# Finding the shear strain between [001] and [110] that gives GaAl3N4 (P-43m) a chosen band gap

At which shear strain between [001] and [110] does the band gap of GaAl3N4 (P-43m) equal 3.24 eV, within 0.02 eV? Calculations with PBE in ABINIT 10.8.3 settle it. The structures used here come from an earlier relaxation with PBEsol. Only 0, +1.8, +3.6 and +5.4 % can be used. Other settings are not available for runs.

The first run is at +5.4 %. It gives 3.13 eV. Run one sat at the edge of the available settings. It came out too low. The remaining candidates all lie on one side. Next is +1.8 %. Its value is 3.36 eV. The last two runs suggest, on a straight line, a setting of about +3.7 %. The nearest available one is +3.6 %. At +3.6 %, the value is 3.25 eV. The result meets the target of 3.24 eV within the tolerance. The search stops after three runs.